### Setting the Fermi velocity of Ru (hcp) by variation of biaxial strain in the (0001) plane

The question addressed was at what biaxial strain in the (0001) plane the Fermi velocity of Ru (hcp) would be 6.41 ×10⁵ m/s, with a tolerance of 0.02 ×10⁵ m/s. It was answered by a series of PBE calculations in Quantum ESPRESSO 7.5. Runs were possible only at the following settings: -1, 0, +1 and +2 %.

The initial setting was 0 %, for which 6.30 ×10⁵ m/s was obtained. This was lower than the target. A single result did not show in which direction to move, so the calculation was repeated at +2 %, which gave 6.07 ×10⁵ m/s. A linear estimate from the last two runs placed the target near -1.0 %. The run was made at the closest available setting, -1 %, and gave 6.41 ×10⁵ m/s. This value satisfied the tolerance set for the target, and the search finished after three runs in total.